The task is to find, among 13 crystals that contain cadmium, a crystal whose formation energy is -1.63 eV/atom within 0.07 eV/atom. Each candidate is calculated in turn with SevenNet-l3i5, using SevenNet. The volume per atom of every candidate is already known from earlier calculations. The table lists these values.

```
candidate      structure  volume per atom (Å³)
CdSiO3               R32                  10.5
Cd4CBr4           I4/mmm                  22.8
ZnCd2HgS4           Amm2                  24.8
CdSi2SnO6           C2/c                  13.4
ZnCdHg4Te3Se3         Cm                  32.5
CdPd           CsCl type                  17.7
Cd5TeSe2S2          Imm2                  29.4
HgCdSe2              R3m                  30.4
SrCd2F6            P-3m1                  14.8
Zn3CdTe4           P-43m                  31.2
Mg3Zn2CdO6          P3m1                  13.0
Mg2Zn5CdO8            Pm                  12.9
ZnCdCu2O4             Pm                  13.1
```

Guide for the search: in earlier results for crystals that contain cadmium, a larger volume per atom mostly came with a higher formation energy. First comes ZnCdHg4Te3Se3, whose formation energy is -0.29 eV/atom. Too high, so we move to a smaller volume per atom. For CdPd, with 17.7 Å³, the result is -0.40 eV/atom. Above the target: the next choice is Mg2Zn5CdO8, with a smaller volume per atom of 12.9 Å³, giving -1.66 eV/atom. This is the crystal sought. It was found after three runs.